## Adjusting pressure to reach a target lattice parameter c for Pd2Pt2Si3Ge (Pm)

Search over pressure for Pd2Pt2Si3Ge (Pm): the lattice parameter c should come to 5.9695 Å within 0.0080 Å. Calculations: PBEsol, GPAW 26.7.0. The available settings are 0, 5, 10, 15 and 20 GPa, and no runs can be made at other values.

The first run, at 0 GPa, gives 6.0413 Å. The last result is too high, and pressure usually shortens the lattice parameters. The next run therefore uses 5 GPa and gives 5.9913 Å. Continuing in the same direction to 15 GPa gives 5.9114 Å. The last two points put the target near 7.7 GPa on a straight line. Run at 10 GPa, the nearest available, gives 5.9489 Å. No setting meets the tolerance. The target of 5.9695 Å lies between the results for 5 GPa and 10 GPa, two neighbouring settings, but neither is close enough. The closer one is 10 GPa, at 5.9489 Å. A straight line between the two results reaches 5.9695 Å at about 7.6 GPa.

All runs described above are listed below in the order in which they were made.

\begin{tabular}{lr}
\hline
pressure (GPa) & c (Å) \\
\hline
0 & 6.0413 \\
5 & 5.9913 \\
15 & 5.9114 \\
10 & 5.9489 \\
\hline
\end{tabular}